Using PBE in CP2K, I looked for the biaxial strain in its plane at which the film height of ZrSnTe2Se2 (single layer) equals 3.507 Å to within 0.010 Å. I could only run the calculations at -3, -1.5, 0, +1.5 and +3 %, so the answer has to come from those settings.

My first run, at 0 %, gives 3.457 Å. The result is too low, and I do not yet know which way to turn. At −3 %, I get 3.565 Å.

Fitting a straight line to the last two runs points to about −1.4 %. The nearest setting, −1.5 %, gives 3.510 Å. This is within the tolerance, so the search is over.